The aim was to find the pressure at which Cu2ZnSnSe4 (I-4) attained a mean nearest-neighbour distance of 2.4552 Å within 0.0010 Å. Calculations were performed with PBE in GPAW 26.7.0. Only the settings 0, 0.5, 1 and 2 GPa were available for the calculations.

A first calculation was performed at 0 GPa and yielded 2.4690 Å. The result was too high, so the next setting was taken on the side indicated by the relation that pressure usually brings the atoms closer together. 0.5 GPa was then calculated, giving 2.4617 Å. Drawing a straight line through the last two points gave an estimate of about 0.95 GPa. The nearest available setting was 1 GPa, which gave 2.4547 Å. With this value within the tolerance, the search ended.